The question is at which shear strain between [001] and [100] the mean nearest-neighbour distance of InTlS2 (I4/mcm) reaches 2.699 Å, within 0.001 Å. Calculations with r2SCAN in VASP answer it. Runs are possible only at the following settings: 0, +1.5, +3 and +4.5 %.

A first run at 0 % gives 2.711 Å. Step one took the extreme setting. The value came out too high. This leaves settings on a single side. +3 % is chosen next. The result is 2.699 Å. The target of 2.699 Å is met within the tolerance. The search stops here.